Which of 10 crystals that contain sulfur has a net spin moment per atom of 0.6 μB, within 0.1 μB? We calculated the net spin moment per atom one candidate at a time with PBEsol in CP2K.

From earlier calculations, the candidates have the following values of volume per atom.

```
candidate      structure  volume per atom (Å³)
NaCrS2             P-3m1                  17.7
Mn2SeS              P3m1                  23.3
HfVS4                 Pc                  18.2
LiCrS2              C2/m                  15.2
ZrCrAgS4            P2/m                  19.6
MnGe3S4             Pmmm                  18.9
MnS                 R-3m                  16.0
Cr3Ag2TeSeS5          P3                  17.2
Cr3Ag3Te3Se2S         Cm                  22.3
MnS               Cmc2_1                  20.1
```

The choice is guided by earlier results for crystals that contain sulfur, in which a larger volume per atom mostly came with a larger net spin moment per atom.

The search began with Cr3Ag2TeSeS5, with a result of 0.2 μB. Too low, so a larger volume per atom was needed next. MnGe3S4, with a volume per atom of 18.9 Å³, yields 0.6 μB. The target, 0.6 μB, is thus matched within the tolerance, and the search ends with this crystal after two runs.